## Searching crystals that contain gold for a given density

Candidates: 11 crystals that contain gold. Target density: 5.9 g/cm³, within 0.3 g/cm³. Method: PBE in the unnamed code, one candidate at a time. Each candidate's mean atomic mass is listed below. No calculation is needed for it.

<table>
<tr><th>candidate</th><th>mean atomic mass (u)</th></tr>
<tr><td>GaAuGeTe4 (I-4)</td><td>121</td></tr>
<tr><td>AuSbS3 (C2/c)</td><td>83</td></tr>
<tr><td>ZrHfIn3Au3 (Fmm2)</td><td>151</td></tr>
<tr><td>Y3Au3SeS5 (R3)</td><td>91</td></tr>
<tr><td>Cu2AuSn3 (Cm)</td><td>113</td></tr>
<tr><td>SrAuAs (P6_3/mmc)</td><td>120</td></tr>
<tr><td>CsAgAuCl3 (Ama2)</td><td>91</td></tr>
<tr><td>AuPdSn8 (C222)</td><td>125</td></tr>
<tr><td>Au2SnBi (P-6m2)</td><td>180</td></tr>
<tr><td>NbAu3Se4 (P-43m)</td><td>125</td></tr>
<tr><td>Li4AgAuF10 (Amm2)</td><td>33</td></tr>
</table>

Among crystals that contain gold, a higher mean atomic mass mostly goes with a higher density. Earlier results show this. The choice of candidate follows it. The opening candidate, Li4AgAuF10, yields 3.6 g/cm³. This undershoots. The search turns to AuSbS3, whose mean atomic mass is higher at 83 u. The result is 5.8 g/cm³. This crystal fits the requirement. No further candidates are needed.